The aim is an in-plane stress of 9.2 GPa for ZrHfTi2W8 (P3m1), within 0.9 GPa, and the biaxial strain in the (0001) plane needed for it is determined by calculation (r2SCAN, the unnamed code). The choice of setting is confined to -2.4, -1.2, +1.2 and +2.4 %, as runs cannot be performed anywhere else.

A first run was made at -1.2 %, giving -4.8 GPa. The value obtained so far is too low. Since more stretching needs more tensile stress, the next run is made with +1.2 %, which gives 4.5 GPa. According to a straight line through the last two points, the target lies at about +2.4 %. A run at the nearest setting, +2.4 %, yielded 8.6 GPa. As the target is reached within the tolerance, the search is stopped. Three runs were made in all.

A summary of all runs is given below, arranged in the order of their execution.

```
strain (%),in-plane stress (GPa)
-1.2,-4.8
1.2,4.5
2.4,8.6
```